We search for the pressure at which the mean nearest-neighbour distance of SrCaO2 (R-3m) equals 2.4188 Å within 0.0020 Å, using rigid-ion Morse in LAMMPS. Runs can only be done at 0, 2, 4 and 6 GPa. Nothing in between is available.

The search begins at 0 GPa, with a result of 2.4505 Å.

We know that pressure usually brings the atoms closer together. With the value so far too high, the next setting to try is 2 GPa. It gives 2.4343 Å.

The linear estimate from the last two runs puts the target near 3.9 GPa. We run at 4 GPa, the closest setting, and obtain 2.4196 Å.

This meets the tolerance, which ends the search after three runs.